To find a crystal among 14 crystals that contain indium whose formation energy equals −0.5015 eV/atom within 0.0900 eV/atom, we calculated the formation energy candidate by candidate using LDA in VASP. Earlier calculations provide the mean nearest-neighbour distance for each candidate, and these values are collected in the following table.

```
candidate,structure,mean nearest-neighbour distance (Å)
In5SbAs2P2,I-4m2,2.5929
InTlTe2,I4/mcm,2.9826
AlGaIn2O6,P-6m2,1.9472
Eu4InAg3As4,P-6m2,2.7694
In3Ni2,P-3m1,2.5930
In2O3,R-3c,2.1139
Al2InP3,P3m1,2.3768
ScAl2InO6,R3,1.9468
Al2InAs3,I-4m2,2.4753
Ga2InSb2As,I-4m2,2.5838
MgIn2GeO6,P-6m2,1.9409
Y2Sc4InN7,Cm,2.2336
In2GeS,R3m,2.5723
YInAgAu3,R3m,2.8591
```

Earlier results for crystals that contain indium show that those with a larger mean nearest-neighbour distance mostly also have a higher formation energy, and this trend guided the choice among the candidates. The first candidate, Al2InAs3, gives a formation energy of −0.3674 eV/atom. The value exceeds the target, and we therefore selected Al2InP3, whose mean nearest-neighbour distance of 2.3768 Å is smaller. Its calculation gives −0.4551 eV/atom. With agreement within the tolerance, this crystal is the one sought, found after two runs.